**Screening films with (010) faces for a target surface energy**

The question is which of 15 films with (010) faces has a surface energy of 2.355 J/m², within 0.090 J/m². The surface energy is calculated with PBE in VASP 6.6.1, one candidate at a time.

Here are the mean nearest-neighbour distances of the candidates, taken from calculations done before:

| candidate | crystal structure | film | mean nearest-neighbour distance (Å) |
|---|---|---|---|
| Ge2BiSbTe5(010) | Cm | 6.2 Å | 2.801 |
| Si2GeN4(010) | P2_1/m | 7.5 Å | 1.715 |
| Cu2GeSe3(010) | Imm2 | 11.9 Å | 2.377 |
| Y2ScNbO7(010) | Cm | 9.6 Å | 1.960 |
| AlAgSeS(010) | Cc | 4.2 Å | 2.342 |
| GaAlSb2(010) | Cm | 11.2 Å | 2.768 |
| ZnCd2Te2S(010) | Cm | 4.4 Å | 2.474 |
| TiMoP2(010) | Imm2 | 9.9 Å | 2.431 |
| TiTa2C3(010) | Immm | 8.9 Å | 2.132 |
| RbKLa2Te4(010) | C2/m | 7.1 Å | 3.244 |
| Na2PtO2(010) | Immm | 9.3 Å | 2.148 |
| Ga2InN3(010) | Imm2 | 10.0 Å | 1.963 |
| Sb2Te2Se(010) | Cm | 6.3 Å | 2.782 |
| W3Mo(010) | Immm | 4.5 Å | 2.607 |
| TlAgSe(010) | Pnma | 9.4 Å | 2.776 |

Looking at earlier results for films with (010) faces, the ones with a larger mean nearest-neighbour distance mostly show a lower surface energy, so the mean nearest-neighbour distance serves as a guide in the choice.

For Ge2BiSbTe5(010), the first one tried, the surface energy is 0.076 J/m².

Too low. A smaller mean nearest-neighbour distance should help, so Y2ScNbO7(010) is next, with a mean nearest-neighbour distance of 1.960 Å, and it gives 1.164 J/m².

We are below the target, so I chose Si2GeN4(010), which has a smaller mean nearest-neighbour distance (1.715 Å). The calculation gives 2.375 J/m².

So this crystal is the one, found after three runs.